This search looks for the biaxial strain in the (001) plane at which the mean nearest-neighbour distance of ZnSnAsP (I2_12_12_1) hits 2.4531 Å to within 0.0010 Å, using MACE-MPA-0 as implemented in MACE 0.3.16. Calculations can be done at -3, -2, -1 and 0 %, and at no other setting.

Starting point: 0 %, which gives 2.4686 Å. Our last value was too high, and since stretching a crystal usually moves its atoms apart, we know where to look next. The run at -1 % gives 2.4608 Å. The linear estimate from the two latest results is about -2.0 %. At -2 %, the nearest available setting, the result is 2.4537 Å. The run at -2 % gives 2.4537 Å, within tolerance. We needed three runs to get there.